Finding the biaxial strain in the (001) plane at which LuTa2InO8 (P2) has the density we want

The goal is a density of 8.423 g/cm³ for LuTa2InO8 (P2), within 0.020 g/cm³. We look for the biaxial strain in the (001) plane that gives it. The runs use PET-OMat-S+D3(BJ) in UPET. The catch is that runs exist for -1.5, 0, +1.5 and +3 % and for nothing in between.

The search begins at 0 %, which gives 8.717 g/cm³.
Right now we are too high. From physics, stretching a crystal usually lowers its density. So the next run should use +1.5 %. That run gives 8.567 g/cm³.
Draw a straight line through the last two runs. It hits the target at about +2.9 %. The nearest setting we can use is +3 %, and it gives 8.427 g/cm³.
That is close enough to the target. The search took three runs.

Below is the full list of runs. Each row is one run, in the order it was made.

<table>
<tr><th>strain (%)</th><th>density (g/cm³)</th></tr>
<tr><td>0</td><td>8.717</td></tr>
<tr><td>1.5</td><td>8.567</td></tr>
<tr><td>3</td><td>8.427</td></tr>
</table>